At which thickness of a film with (110) faces does the minimum direct gap of KCl (rock salt) reach 5.567 eV, within 0.006 eV? We answer this with HSE06 calculations in VASP 6.6.1. These calculations start from structures relaxed with PBE. Only the settings 6.8, 11.3, 15.8 and 20.3 Å are available for runs.

Starting at 11.3 Å gives 5.498 eV. Since the value is too low and the direction is unknown, we try 20.3 Å. This gives 5.564 eV. This meets the target of 5.567 eV within the tolerance, and the search stops.